Finding the pressure at which Mg3Cu2Cl2O4 (I4/mmm) has the desired lattice parameter c

This search concerns Mg3Cu2Cl2O4 (I4/mmm): which pressure brings its lattice parameter c to 19.2307 Å, within 0.2000 Å? Each run is a calculation with r2SCAN in VASP 6.6.1. Runs can be carried out at the following settings only: 0, 3, 6 and 12 GPa.

A first run is made at 0 GPa. It gives 21.2339 Å. It is known that pressure usually shortens the lattice parameters. With the current value too high, this points to 6 GPa as the next setting, which gives 18.6270 Å.

The target is bracketed by 0 GPa and 6 GPa. A run at 3 GPa, which lies between them, gives 19.1003 Å. Since this is within the tolerance, the search is closed, having taken three runs in total.